### Searching crystals that contain aluminium for a given effective electron mass

Problem: which of the 14 crystals that contain aluminium has an effective electron mass of 0.34 mₑ, to within 0.03 mₑ? The effective electron mass is calculated with PBE in VASP, one candidate at a time.

The following table lists the band gap for each candidate, taken from earlier calculations.

| candidate | band gap (eV) |
|---|---|
| Lu2AlGaO6 (Cm) | 3.341 |
| ScAlAg2O4 (P-6m2) | 1.552 |
| Al2GaBN4 (Aem2) | 3.016 |
| LaScAl2O6 (P-3m1) | 3.504 |
| YSc2Al3O9 (Cmmm) | 1.606 |
| YSc4Al2N7 (C2/m) | 0.419 |
| Al3InP4 (P3m1) | 1.496 |
| Y3AlGa3InN8 (Pm) | 1.052 |
| Sc6AlInN8 (Pmmm) | 0.521 |
| LaNb2AlO8 (Cm) | 3.124 |
| Al2GaN3 (Pm) | 2.993 |
| AlGaSbAs (I2_12_12_1) | 0.540 |
| AlIn5P6 (Pm) | 0.766 |
| AlGa7N8 (Cm) | 1.985 |

For crystals that contain aluminium, earlier results show the effective electron mass is mostly larger where the band gap is larger. That points the way.

We begin with LaScAl2O6, which gives 0.41 mₑ.

The value is too high. Moving to a smaller band gap, Lu2AlGaO6 (3.341 eV) gives 0.35 mₑ.

This is the crystal we were looking for, so the search ends here.